# Band gap of Pb2SeS (P4/nmm) and the shear strain between [100] and [001] required for a given value

Which shear strain between [100] and [001] gives Pb2SeS (P4/nmm) a band gap of 0.88 eV, to a tolerance of 0.01 eV? Runs with HSE06 in VASP settle the question. The crystal structures had previously been relaxed with rVV10. The settings open to calculation are restricted to 0, +0.75, +1.5 and +2.25 %.

The first calculation, at 0 %, yields 0.90 eV. At the extreme setting used first, the value was too high. This leaves only the settings on one side to be tried. The run at +1.5 % gives 0.81 eV. Since the results at 0 % and +1.5 % bracket the target, +0.75 %, which lies between the two, is tried next and gives 0.85 eV. The search ends without a setting within the tolerance. Neighbouring settings 0 % and +0.75 % give results on either side of 0.88 eV. Of these, 0 % is closer, with 0.90 eV. Interpolating linearly places the target at about +0.30 %.